## Setting biaxial strain in the (001) plane so that GeO2 (rutile) has the wanted in-plane stress

Which biaxial strain in the (001) plane gives GeO2 (rutile) an in-plane stress of 3.280 GPa, within 0.300 GPa? Each run is a PBE calculation in GPAW 26.7.0. The available settings are -1, -0.5, +0.5 and +1 %, and no runs can be made at other values.

Run 1 at -1 % yields -3.527 GPa. The value so far is too low. Since more stretching needs more tensile stress, the next setting is +0.5 %, which gives 1.597 GPa.

Drawing a straight line through the last two results gives about +0.99 %. +1 % is the nearest setting and yields 3.084 GPa. That is near enough to 3.280 GPa, so the search ends after three runs.